Which of 12 crystals that contain niobium has a shear modulus of 100 GPa, within 6 GPa? We calculated the shear modulus one candidate at a time with PET-OMat-S in UPET 0.3.1. For each candidate the formation energy is already known from earlier calculations:

| candidate | formation energy (eV/atom) |
|---|---|
| Ta2Nb2CN2 (I-4m2) | −0.8332 |
| Nb2W3C2N3 (Pm) | −0.5676 |
| TaNb5N6 (Amm2) | −1.1559 |
| ZrHfNbCN2 (P4/mmm) | −1.2948 |
| NbW2Mo3 (Cmm2) | −0.0268 |
| Ti3NbCo8 (P-4m2) | −0.2727 |
| TiNbH4 (R-3m) | −0.3824 |
| TaNbAl12W2 (Pmmm) | −0.2562 |
| Hf3NbFe8 (P3m1) | −0.2600 |
| Zr2NbCN2 (Immm) | −1.3224 |
| Nb3Sb (Pm-3n) | −0.2559 |
| NbCo2Ru (P4/mmm) | −0.1325 |

Earlier results for crystals that contain niobium show that those with a higher formation energy mostly have a lower shear modulus, which guides the choice among these candidates.

1. The search began with Nb2W3C2N3, with a result of 233 GPa.
2. Too high, so a higher formation energy was needed next. NbW2Mo3, with a formation energy of −0.0268 eV/atom, yields 106 GPa.

The result falls within the tolerance, so this is the crystal the search was looking for.